Reaching a set lattice parameter c in Ta4Nb2N3 (Cm) by adjusting the share of N replaced by C

For Ta4Nb2N3 (Cm), the share of N replaced by C is varied until the lattice parameter c reaches 4.955 Å within 0.002 Å. Each run is an r2SCAN calculation in VASP 6.6.1. Results are available for 0, 33.3, 66.7 and 100 %, and nowhere in between.

First, at 66.7 %: 4.933 Å. The value is below the target. With only one run, the direction is not yet known, so 0 % is tried next and gives 4.954 Å. With the target of 4.955 Å met within the tolerance, the search ends.